# Matching a target maximum zone-centre phonon frequency without LO shift within a set of crystals of space group R3m

Among 12 crystals of space group R3m, one with a maximum zone-centre phonon frequency without LO shift of 698.7 cm⁻¹, within 20.0 cm⁻¹, is to be found. Candidates are calculated one at a time with PET-OMAD-S in UPET. Values of bulk modulus from earlier calculations are given for each candidate in the table below.

| candidate | bulk modulus (GPa) |
|---|---|
| AlGa3InN5 | 169 |
| Si7Ge3Sn4 | 63 |
| Zr3HfC3N | 226 |
| Al2CuAg | 101 |
| GePb4TeSe4 | 46 |
| KLaAsCl | 28 |
| InAlN2 | 159 |
| PtPbTeSe | 62 |
| Ga3InSb4 | 46 |
| SiGe4SnN8 | 232 |
| HgSiSb2 | 47 |
| Li4CdPdPb2 | 46 |

Previous results for crystals of space group R3m indicate that a higher bulk modulus mostly comes with a higher maximum zone-centre phonon frequency without LO shift. Candidates were chosen with this in mind. A first calculation, for Ga3InSb4, gives 209.9 cm⁻¹. Too low. Next comes AlGa3InN5, whose bulk modulus is higher (169 GPa). Result: 757.1 cm⁻¹. A straight line through the last two results puts the target at a bulk modulus of about 156 GPa. Of those left, InAlN2 comes nearest (159 GPa) and gives 711.6 cm⁻¹. This crystal meets the target. The search was completed in three runs.